Searching among crystals that contain arsenic for a given density

The question was which of 12 crystals that contain arsenic would reach a density of 5.05 g/cm³, to within 0.08 g/cm³. To answer it, the density was calculated for one candidate after another with AM05, using SIESTA. The following table lists the candidates with their mean atomic mass, which did not need to be calculated.

| candidate | mean atomic mass (u) |
|---|---|
| In3As2P (P3m1) | 87.55 |
| In4As3P (P-43m) | 89.38 |
| AlGaIn2As4 (P-42m) | 78.25 |
| YGaAs2 (P-4m2) | 77.12 |
| AlAs (Pa-3) | 50.95 |
| CaCuAs (P6_3/mmc) | 59.52 |
| GaInSbAs (R3m) | 95.31 |
| Al4As3P (Pmm2) | 45.46 |
| GaAl3As4 (Cm) | 56.29 |
| Al5AsP4 (Cm) | 33.37 |
| AlGaSbAs (P3m1) | 73.35 |
| GaBSbAs (P3m1) | 69.30 |

The choice was guided by earlier results for crystals that contain arsenic, in which a higher mean atomic mass was mostly found together with a higher density.

1. I started with In3As2P, which gave 5.21 g/cm³.
2. This was too high, so a crystal with a lower mean atomic mass was chosen next: AlGaIn2As4, whose mean atomic mass was 78.25 u. It gave 5.00 g/cm³.

The result was within the tolerance, so this crystal was the one looked for.